### Screening crystals of space group Pnma for a given density

Using rev-vdW-DF2 in VASP 6.6.1, I calculate the density of one candidate at a time, looking among 13 crystals of space group Pnma for a value of 4.607 g/cm³ within 0.100 g/cm³.

For guidance, here is the mean atomic mass of each candidate, known beforehand.

```
candidate  mean atomic mass (u)
In2SeS                     85.2
MgGeO2                     32.2
LaScO3                     46.4
BiSBr                     107.0
PbICl                     123.2
MnOF                       30.0
CaF2                       26.0
BiSCl                      92.2
BiSI                      122.6
ScHO2                      19.5
P2S3                       31.6
Sb2S3                      67.9
GeO                        44.3
```

I rely on a trend from earlier results for crystals of space group Pnma: those whose mean atomic mass is higher mostly have a density that is higher. My first run is for PbICl. The density is 6.786 g/cm³. The result is above the target. Next is LaScO3, whose mean atomic mass is lower at 46.4 u. It gives 5.776 g/cm³. Above the target, so the next candidate should have a lower mean atomic mass. ScHO2, at 19.5 u, gives 3.273 g/cm³. Drawing a straight line through the last two points, I expect the target at a mean atomic mass of roughly 33.8 u. I pick MgGeO2 (32.2 u) and get 3.916 g/cm³. Fitting a straight line to the last two results gives a mean atomic mass of about 45.8 u. The nearest candidate left is GeO, at 44.3 u, which gives 4.567 g/cm³. This is the crystal I was looking for, so the search ends here.